# Screening crystals that contain aluminium by band gap

I have 10 crystals that contain aluminium to choose from and want one with a band gap of 5.573 eV, within 0.200 eV. The band gap is calculated with r2SCAN+D3(BJ)-ATM in the unnamed plane-wave code, candidate by candidate. The table shows the volume per atom of the candidates, taken from earlier calculations.

```json
[
  {"candidate": "ZnAlInO4 (R3m)", "volume per atom (Å³)": 11.1},
  {"candidate": "AlCdNO (Pmc2_1)", "volume per atom (Å³)": 12.7},
  {"candidate": "Al2Cu (Cmcm)", "volume per atom (Å³)": 14.0},
  {"candidate": "Al2Sn (antifluorite)", "volume per atom (Å³)": 24.1},
  {"candidate": "Al2Ga2InP5 (Imm2)", "volume per atom (Å³)": 21.2},
  {"candidate": "TiAl2 (Cmmm)", "volume per atom (Å³)": 15.5},
  {"candidate": "Al2O3 (C2/m)", "volume per atom (Å³)": 9.3},
  {"candidate": "AlGa5In2As8 (I-4m2)", "volume per atom (Å³)": 23.9},
  {"candidate": "TaNbAl2O8 (Cm)", "volume per atom (Å³)": 11.7},
  {"candidate": "AlCuTe2 (I-42d)", "volume per atom (Å³)": 27.0}
]
```

Within crystals that contain aluminium, the earlier data show that a larger volume per atom usually means a smaller band gap. This guides which crystal I look at next. I begin the search with ZnAlInO4 and obtain a band gap of 2.435 eV. Too low, so the next candidate should have a smaller volume per atom. I pick Al2O3, with 9.3 Å³, which gives 5.609 eV. I have found a match: Al2O3 gives 5.609 eV, which meets the target. This took two runs.